Sought here is a crystal among 14 crystals of space group P4/nmm with a volume per atom of 22.5 Å³, within 0.5 Å³. Values come from PET-MAD-S 1.6+D3(BJ) in UPET, one candidate at a time.

Known values of mean atomic mass for the candidates are as follows.

```json
[
  {"candidate": "BaZnBiF", "mean atomic mass (u)": 108},
  {"candidate": "HfSiSe", "mean atomic mass (u)": 95},
  {"candidate": "CaSnF4", "mean atomic mass (u)": 39},
  {"candidate": "Sr2SeS", "mean atomic mass (u)": 72},
  {"candidate": "CaGeF4", "mean atomic mass (u)": 31},
  {"candidate": "CaPbF4", "mean atomic mass (u)": 54},
  {"candidate": "BaBiS2F", "mean atomic mass (u)": 86},
  {"candidate": "CaClF", "mean atomic mass (u)": 32},
  {"candidate": "LiHO", "mean atomic mass (u)": 8},
  {"candidate": "YInN2", "mean atomic mass (u)": 58},
  {"candidate": "SrPbH4", "mean atomic mass (u)": 50},
  {"candidate": "BaO", "mean atomic mass (u)": 77},
  {"candidate": "CuI", "mean atomic mass (u)": 95},
  {"candidate": "BaCuTeF", "mean atomic mass (u)": 87}
]
```

For crystals of space group P4/nmm, a higher mean atomic mass has mostly gone with a larger volume per atom in earlier results. The choice is guided by that.

The first candidate is CaClF, and its volume per atom comes out as 16.8 Å³. With the value too low, CaPbF4 is tried next for its higher mean atomic mass of 54 u. Result: 15.3 Å³. The result for CaPbF4 moved away from the target, against the rule of thumb, so mean atomic mass is not all that counts. The search goes on. Since the result falls short of the target, BaCuTeF follows, with a higher mean atomic mass of 87 u, and yields 22.4 Å³. This is the crystal that was looked for. It meets 22.5 Å³, and the search needed three runs.